### Searching crystals of space group R3m for a target mean nearest-neighbour distance

To find a crystal with a mean nearest-neighbour distance of 2.28 Å within 0.04 Å among 15 crystals of space group R3m, candidates are calculated one after another with PBEsol in the unnamed code.

The table gives the known mean atomic mass of every candidate.

| candidate | mean atomic mass (u) |
|---|---|
| CdSnAsP | 84.25 |
| BiFeO3 | 62.56 |
| Hg5Se2S3 | 125.71 |
| Co3Ni4Pd8Pt | 91.13 |
| Sr2CdPt | 120.68 |
| ZrTi2Cr2N5 | 36.10 |
| CuInS2 | 60.62 |
| CoNi4Pd8Pt3 | 108.14 |
| Hf2InC | 120.95 |
| AlIn4Sb5 | 109.51 |
| Ga8As4P3N | 60.28 |
| Sr2AgPt | 119.55 |
| CaTiO3 | 27.19 |
| Al7Sb3As4 | 60.99 |
| Ti2VMo2N5 | 40.86 |

Among crystals of space group R3m, a higher mean atomic mass mostly goes with a larger mean nearest-neighbour distance, according to earlier results. The search uses this trend to pick the next candidate. For CuInS2, the first candidate, the result is 2.33 Å. A value that is too high calls for a lower mean atomic mass, so Ga8As4P3N, whose mean atomic mass is 60.28 u, is calculated next, giving 2.26 Å. The search therefore ends here, with this crystal as the one sought.